# Searching over the biaxial strain in the (100) plane for a wanted minimum direct gap of ZnSnF6 (Pm)

At which biaxial strain in the (100) plane does the minimum direct gap of ZnSnF6 (Pm) reach 1.86 eV, within 0.01 eV? We answer this with calculations using PBE+D3(BJ) in the unnamed plane-wave code. Settings in between cannot be run. The allowed settings are -1, 0, +1 and +2 %.

The first run is at 0 %. It gives 1.89 eV.

The value is too high. To find the direction, we try +1 %. This gives 1.86 eV. The result agrees with 1.86 eV within the tolerance. The search ends after two runs.